**Search over strain along [001] under uniaxial stress for the electron–phonon coupling constant of RuO2 (rutile)**

RuO2 (rutile), electron–phonon coupling constant. Want 1.104, within 0.040. Will scan strain along [001] under uniaxial stress. PBEsol calculations in the unnamed plane-wave code. We can compute at -1, -0.5, 0, +0.5 and +1 % and at no other settings.

Run 1, at +0.5 %, gives 0.824. Too low. One run does not show which way to go. Second run at -0.5 %: 1.116. Close enough to 1.104. Search done after two runs. Between the runs, 1.104 is reached at about -0.459 % by interpolation.